How to pick, from crystals that contain oxygen, a crystal with a given Debye temperature

Here we search among 13 crystals that contain oxygen for a crystal with a Debye temperature of 252.12 K, give or take 20.00 K. Each candidate is calculated separately with PBEsol in Quantum ESPRESSO.

The following table lists the candidates together with their mean atomic mass, which is already known.

```
candidate          mean atomic mass (u)
Mg3ZnO4 (R-3m)                    25.29
KBa2BrO6 (Fm-3m)                  48.97
NaRhO2 (R-3m)                     39.47
Si3SnO8 (Immm)                    27.58
InCuO2 (R-3m)                     52.59
Nb2Cd2O7 (Fd-3m)                  47.51
ScGa2InO6 (P3m1)                  39.52
MgBe3O4 (Pm)                      14.42
Na2HgO2 (I4/mmm)                  55.71
NaHO (P2_1/m)                     13.33
Ba2ScTaO6 (Fm-3m)                 59.66
Ca2ScNbO6 (Pmm2)                  31.40
AgBO2 (I-42d)                     37.67
```

A helpful pattern comes from earlier results for crystals that contain oxygen: when the mean atomic mass is higher, the Debye temperature is mostly lower. We use this to decide where to look.

Our first choice is Ca2ScNbO6. Its Debye temperature turns out to be 477.25 K. To bring the value down toward the target, we pick a crystal with a higher mean atomic mass, namely KBa2BrO6 with 48.97 u. It yields 366.43 K. This is too high, so we next try a crystal with a higher mean atomic mass: Na2HgO2, whose mean atomic mass is 55.71 u. It gives 264.90 K. That is close enough to 252.12 K, which makes this crystal the one we wanted. We needed three runs to find it.